Using PBEsol in VASP, I searched for the strain along [0001] under uniaxial stress that gives GaAgO2 (R-3m) a minimum direct gap of 1.843 eV, within 0.010 eV. The available settings are -0.8, 0, +0.8 and +1.6 %, and I have no runs between them.

I start at +0.8 %, which gives 1.742 eV. The value is too low. With only one run the direction is unknown, so I try +1.6 % next, which gives 1.640 eV. Drawing a straight line through the last two results, I expect the target at about +0.01 %. At 0 %, the nearest setting, I get 1.840 eV. It meets the target of 1.843 eV within the tolerance, so I made no further runs.